### Biaxial strain in the (001) plane as a handle on the density of ZrNbW2N4 (Pmm2)

For ZrNbW2N4 (Pmm2), the task is to tune the biaxial strain in the (001) plane until the density is 12.050 g/cm³ to within 0.010 g/cm³. The calculations were done with r2SCAN in VASP. The calculations can only be done at -1.5, -1, -0.5 and 0 %. Any answer has to come from that set.

The first setting tried is 0 %, which gives 11.813 g/cm³. The current value is too low, and stretching a crystal usually lowers its density. That makes -1 % the sensible next step. It gave 11.971 g/cm³. Going by a straight line through the previous two points, the target should be near -1.50 %. At -1.5 %, the nearest setting on offer, the result is 12.050 g/cm³. This one is inside the tolerance, which ends the search.